Finding the share of Te replaced by Se that gives AgTe3 (Im-3m) the wanted density

At which share of Te replaced by Se does the density of AgTe3 (Im-3m) reach 7.088 g/cm³, within 0.040 g/cm³? We answer this with PBEsol calculations in SIESTA. The workflow accepts only 0, 33.3, 66.7 and 100 % as settings, so the answer has to come from this list.

The first run, at 0 %, gives 7.323 g/cm³. We begin at the edge of the range and get a value that is too high. This leaves one direction open, so we continue with 66.7 % and obtain 7.013 g/cm³.

The target lies between the results at 0 % and 66.7 %, so we try 33.3 %, which lies between them. It gives 7.197 g/cm³. We find no setting that hits 7.088 g/cm³. The results for 33.3 % and 66.7 % sit on either side of it, both outside the tolerance. Of the two, 66.7 % is closer, with 7.013 g/cm³. A straight line through both results crosses 7.088 g/cm³ near 53 %.